Which of 9 crystals that contain cadmium has a band gap of 0.970 eV, within 0.100 eV? The band gap is calculated with vdW-DF2 in SIESTA, one candidate at a time. The crystal structures were relaxed beforehand with PBE, a different method from the one used for these values.

Each candidate's mean atomic mass is known beforehand:

```json
[
  {"candidate": "ZnAl4CdO8", "structure": "F-43m", "mean atomic mass (u)": 29.6},
  {"candidate": "ScCd3Ag4", "structure": "Im-3m", "mean atomic mass (u)": 101.7},
  {"candidate": "HfIn2CdO6", "structure": "P-6m2", "mean atomic mass (u)": 61.7},
  {"candidate": "MnCdTe2", "structure": "R3m", "mean atomic mass (u)": 105.6},
  {"candidate": "Be3CdHgSe5", "structure": "Imm2", "mean atomic mass (u)": 73.5},
  {"candidate": "ZnGa4CdO8", "structure": "F-43m", "mean atomic mass (u)": 41.8},
  {"candidate": "Mn2CdNi", "structure": "P4/mmm", "mean atomic mass (u)": 70.2},
  {"candidate": "ZnIn4CdO8", "structure": "F-43m", "mean atomic mass (u)": 54.6},
  {"candidate": "Ba2CdB6O12", "structure": "R-3", "mean atomic mass (u)": 30.7}
]
```

The choice is guided by a trend seen earlier for crystals that contain cadmium. Those with a higher mean atomic mass mostly show a smaller band gap.

Candidate 1 is ZnAl4CdO8. The calculation gives 3.338 eV. Too high, so a higher mean atomic mass is wanted next. Mn2CdNi, with 70.2 u, gives 0.000 eV. A straight line through the last two results puts the target at a mean atomic mass of about 58.4 u. Of the crystals left, HfIn2CdO6 comes nearest, at 61.7 u, and gives 0.000 eV. Since the value lies below the target, we take ZnIn4CdO8, whose mean atomic mass is lower at 54.6 u. Its result is 0.979 eV. That matches the target 0.970 eV within the tolerance, and the search ends after four runs.